Which biaxial strain in the (0001) plane gives the wanted volume per atom for Co3Ni3Ru (R3m)

At which biaxial strain in the (0001) plane does the volume per atom of Co3Ni3Ru (R3m) equal 11.52 Å³, within 0.02 Å³? Calculations with r2SCAN in the unnamed plane-wave code settle it. The search is limited to 0, +0.75, +1.5 and +2.25 %. Runs cannot be made at any other setting.

A first calculation at +2.25 % gives 11.64 Å³.

So far the result is too high. Since stretching a crystal usually gives it more volume, the search moves to +1.5 %. That run gives 11.52 Å³.

That is close enough to 11.52 Å³. No further runs are needed.